The biaxial strain in the (010) plane that gives ScTaO4 (Pc) a chosen volume per atom

For ScTaO4 (Pc), the volume per atom depends on biaxial strain in the (010) plane. The aim is a value of 10.6 Å³, within 0.1 Å³. The calculations are done with r2SCAN in VASP 6.6.1. The settings at which a calculation may be performed are restricted to -2, -1, 0, +1 and +2 %.

The first result is 10.9 Å³. It comes from the run at 0 %. So far the result was too high. It is known that stretching a crystal usually gives it more volume. That pointed to -1 % as the next setting. The run gave 10.8 Å³. A linear estimate from the last two runs points to about -3.0 %. The run at -2 % is the nearest possible. Its value is 10.6 Å³. The target is 10.6 Å³, and this is within the tolerance. We stop here.